The aim is to find the strain along [0001] under uniaxial stress at which CdSnSb2 (P3m1) has a mean nearest-neighbour distance of 2.8106 Å, to within 0.0005 Å. Each run uses r2SCAN in VASP. The accessible settings are limited to 0, +1, +2 and +3 %.

Run one is made at 0 % and gives 2.8071 Å. It is established that stretching a crystal usually moves its atoms apart. With the value so far too low, the search continues at +2 %. The result is 2.8140 Å. The last two runs, joined by a straight line, meet the target near +1.0 %. Of the available settings, +1 % is closest. It gives 2.8103 Å. With the target at 2.8106 Å, the result falls within the tolerance. The search therefore stops.